The task is to find the biaxial strain in the (100) plane at which HfTiPb2O6 (P4mm) has a strain normal to the plane of -0.978 %, to within 0.100 %, using calculations with PBEsol+U in the unnamed plane-wave code. Only -1.5, -0.75, +0.75 and +1.5 % are available as settings for the runs, and any answer must be chosen from among them.

The first calculation, at -1.5 %, yields 1.041 %. Since the value is too high and a crystal that is stretched in a plane usually gets thinner across it, there is no need to test settings on the other side. The next run, at -0.75 %, produces 0.510 %. If we draw a straight line through the two most recent results, it meets the target near +1.35 %. We therefore run at +1.5 %, the closest setting we can use, and get -0.966 %. That is close enough to the target of -0.978 %, and the search stops after three runs.

The runs discussed so far are summarised below, in the sequence in which they were performed.

```
strain (%)  normal strain (%)
-1.5                    1.041
-0.75                   0.510
1.5                    -0.966
```